This entry searches 10 crystals that contain boron for a band gap of 8.672 eV, allowing a deviation of 0.300 eV. Each candidate is calculated separately with HSE06 in PySCF 2.15.1. All structures used here were first relaxed with PBEsol.

The mean atomic mass is already known for each candidate and is listed below:

```
candidate          mean atomic mass (u)
BAsO4 (I-4)                          25
BNO4 (I-4)                           15
Al3BSb2As2 (Pmm2)                    61
BPO4 (I-4)                           18
B3AsP2 (Pmm2)                        28
BSbO4 (I-4)                          33
AlB3Sb4 (P-43m)                      68
B4AsN3 (P-43m)                       20
InBN2 (P3m1)                         38
AlB3SbAs3 (R3m)                      51
```

Among crystals that contain boron, a higher mean atomic mass has generally gone together with a smaller band gap in earlier results, and the search makes use of this. The search begins with AlB3SbAs3. Its band gap is calculated to be 0.716 eV. Being too low, this result points to a crystal with a lower mean atomic mass. The choice falls on BNO4 (15 u), which yields 8.815 eV. Since this result is within the tolerance, the crystal in question is the one looked for.